### Finding a crystal with a given band gap among crystals that contain arsenic

Calculations with HSE06 in VASP were used to find, among 11 crystals that contain arsenic, one whose band gap is 1.9 eV, within 0.1 eV. One candidate was calculated at a time. Structural relaxation had been carried out beforehand with PBEsol. Known values of the mean atomic mass for all candidates are listed below.

```json
[
  {"candidate": "Cd2AsCl", "structure": "R3m", "mean atomic mass (u)": 84},
  {"candidate": "In2SbAs", "structure": "P3m1", "mean atomic mass (u)": 107},
  {"candidate": "AlIn2AsP2", "structure": "Cm", "mean atomic mass (u)": 66},
  {"candidate": "NbZn2AsO7", "structure": "C2/m", "mean atomic mass (u)": 37},
  {"candidate": "Mn2FeAs6C6", "structure": "P-31m", "mean atomic mass (u)": 46},
  {"candidate": "BaMg2SbAs", "structure": "C2/m", "mean atomic mass (u)": 77},
  {"candidate": "SrLa3As3S", "structure": "P-6m2", "mean atomic mass (u)": 95},
  {"candidate": "Al3As2P", "structure": "Imm2", "mean atomic mass (u)": 44},
  {"candidate": "Al2In4As5P", "structure": "Cm", "mean atomic mass (u)": 77},
  {"candidate": "Al4Ga2SbAs5", "structure": "P3m1", "mean atomic mass (u)": 62},
  {"candidate": "Al5InAs6", "structure": "Cm", "mean atomic mass (u)": 58}
]
```

Among crystals that contain arsenic, earlier results indicate that the band gap is mostly smaller where the mean atomic mass is higher. This served as a guide in the search. The first calculation was done for NbZn2AsO7 and gave a band gap of 4.8 eV. To bring the result down, Cd2AsCl was taken next, as its mean atomic mass of 84 u is higher. It gave 0.0 eV. A straight line through the last two results puts the target at a mean atomic mass of about 65 u. Of the candidates left, AlIn2AsP2 comes nearest (66 u), and it gave 1.9 eV. The target of 1.9 eV is met within the tolerance, so this crystal is the one that was sought.